Target: minimum direct gap = 1.069 eV ± 0.020 eV. Candidates: 10 crystals of space group Pmm2. Method: LDA in GPAW, one candidate per run. The geometries were taken from a prior relaxation with rev-vdW-DF2. Values of mean atomic mass, already known for all candidates, are as follows.

```
candidate,mean atomic mass (u)
AlB3As2N2,30
W3MoSe8,107
WMo3Se8,92
Al2B2AsN3,24
WMo3Te8,124
NbReW2Se8,107
NbReW2S8,75
NbReW2Te8,139
WMo3S8,61
Ca2TaBiO6,57
```

The choice is guided by earlier results for crystals of space group Pmm2, in which a higher mean atomic mass was mostly accompanied by a smaller minimum direct gap. The first candidate is Al2B2AsN3, with a minimum direct gap of 1.345 eV. The value is above the target, which calls for a higher mean atomic mass. Ca2TaBiO6, at 57 u, gives 1.954 eV. For Ca2TaBiO6 the value departs from the target against the expected trend. Factors other than the mean atomic mass evidently contribute, and the search proceeds. Since the value lies above the target, NbReW2Te8 is chosen for its higher mean atomic mass of 139 u. It yields 0.638 eV. Too low. Next: WMo3Se8, with a lower mean atomic mass (92 u). Result: 1.060 eV. With this result the crystal matches the target of 1.069 eV within the tolerance, and the search stops.